This experiment searches 8 crystals of space group Fd-3m for a density of states near the Fermi level of 1.713 states/eV per atom, with a tolerance of 0.060 states/eV per atom. The density of states near the Fermi level of each candidate is obtained separately with LDA in FLEUR MaX-R8.1. Before these calculations, all structures were relaxed with PBEsol. The candidates with their known mean atomic mass are as follows.

| candidate | mean atomic mass (u) |
|---|---|
| LiCd | 59.7 |
| Cu | 63.5 |
| LiTl | 105.7 |
| Pd | 106.4 |
| Ir | 192.2 |
| LiAl | 17.0 |
| Co | 58.9 |
| LiGa | 38.3 |

The choice is guided by earlier results for crystals of space group Fd-3m: in most of them, a higher mean atomic mass is accompanied by a higher density of states near the Fermi level. The calculation of LiCd, as first candidate, yields 0.328 states/eV per atom. Since the value lies below the target, Ir is chosen for its higher mean atomic mass of 192.2 u. Its result is 1.726 states/eV per atom. This is the crystal that was sought, and the search ends.